Which of 9 crystals that contain lithium has a band gap of 0.588 eV, within 0.100 eV? We calculate the band gap one candidate at a time with WC in SIESTA. All crystals entered the calculations in structures previously relaxed with PBEsol.

The following table gives the known mean atomic mass for all candidates.

```
candidate           mean atomic mass (u)
LiAlCo4Se8 (F-43m)                  64.4
LiNbFeBiO6 (Pm)                     46.1
SrLi2SiO4 (P3_121)                  24.2
LiCo2Si (Heusler)                   38.2
Li2Pt (P6/mmm)                      69.7
LiScNbBiO6 (Pm)                     45.0
Li16Ta2As8O (R-3)                   40.3
Li2Ag (P6/mmm)                      40.6
Li16Ta2N8O (R-3)                    22.3
```

The choice is guided by earlier results for crystals that contain lithium: where the mean atomic mass is higher, the band gap is mostly smaller.

The first candidate is SrLi2SiO4, and its band gap comes out as 4.749 eV. To bring the value down, the next candidate has a higher mean atomic mass. This is LiAlCo4Se8 at 64.4 u, giving 0.279 eV. To raise the value, the next candidate has a lower mean atomic mass. This is LiNbFeBiO6 at 46.1 u, giving 0.616 eV. This is within the tolerance, so this crystal is the one sought.